Let's find which thickness of a hydrogen-capped film with (110) faces brings the band gap of Si (diamond) to 0.858 eV, within 0.040 eV. The calculations use revTPSS in VASP 6.6.1. One thing to keep in mind: the structures were relaxed beforehand with a different method, PBEsol. The set of possible runs is limited to 3.8, 7.7, 11.5 and 15.4 Å.

At 7.7 Å, the first calculation comes out at 1.204 eV. We're above the target, and from one run we can't see which way to go. The next run, at 3.8 Å, gives 2.215 eV.

Since the step went the wrong way, the next run goes to the other side, at 11.5 Å, and gives 0.940 eV. We're closer but still short of the target, so we go on to 15.4 Å. That gives 0.836 eV. So the result falls within the tolerance, and the search is finished after four runs.